Problem: at which biaxial strain in the (110) plane does the volume per atom of Cu2Ir (I4/mmm) reach 12.32 Å³, within 0.01 Å³? I answer this with AM05 calculations in VASP 6.6.1. The settings available to me are -1.5, -1, -0.5 and 0 %, and nothing in between.

Starting at -1 %, I get 12.27 Å³.

So far the value is too low. From physics, stretching a crystal usually gives it more volume. I therefore continue with -0.5 %, and the result is 12.32 Å³. That is close enough to the target of 12.32 Å³, and I stop.